**Search for the pressure at which AlRu (CsCl type) reaches a target maximum zone-centre phonon frequency without LO shift**

Which pressure gives AlRu (CsCl type) a maximum zone-centre phonon frequency without LO shift of 326 cm⁻¹, within 1 cm⁻¹? This is determined with WC in SIESTA. Runs are possible only at the following settings: 0, 2.5, 5 and 10 GPa.

The search starts at 0 GPa, with a result of 319 cm⁻¹. Run one, at the limit of the range, gave too low a value, which leaves the settings on one side. Of these, 5 GPa is next and yields 335 cm⁻¹. A straight line through the last two runs reaches the target at about 2.2 GPa. The nearest available setting, 2.5 GPa, gives 326 cm⁻¹. This meets the target within the tolerance. The search ends after three runs.